Here are 12 crystals with the zinc-blende structure. We want one whose elastic constant C12 comes to 57.47 GPa, within 4.00 GPa. Candidates are calculated one after another with PBEsol in the unnamed code. Previous work has computed the mean nearest-neighbour distance for each candidate. The table collects these values.

| candidate | mean nearest-neighbour distance (Å) |
|---|---|
| PtGe | 2.403 |
| SiC | 1.887 |
| CuBr | 2.418 |
| GaGe | 2.467 |
| CuSe | 2.338 |
| PbS | 2.833 |
| ZnO | 1.970 |
| CdS | 2.522 |
| CuS | 2.219 |
| CdSe | 2.634 |
| GeSn | 2.648 |
| NbC | 2.079 |

Among crystals with the zinc-blende structure, a larger mean nearest-neighbour distance usually goes with a lower elastic constant C12. The search uses this as a guide. We start with CdSe. The calculation gives 46.18 GPa. The result is too low. The next pick is CdS, with a smaller mean nearest-neighbour distance of 2.522 Å. It returns 54.95 GPa. This crystal is the one the search was looking for.